For CsTiBr3 (P6_3/mmc), I searched for the biaxial strain in the (0001) plane that gives a mean nearest-neighbour distance of 2.8540 Å within 0.0007 Å, using PBEsol in VASP 6.6.1. There are no runs outside 0, +1, +2 and +3 %, so intermediate settings cannot be checked.

First run, at 0 %: 2.8445 Å. The value so far is too low. Since stretching a crystal usually moves its atoms apart, the next setting to try is +2 %, which gives 2.8536 Å. This meets the target within the tolerance. Total: two runs.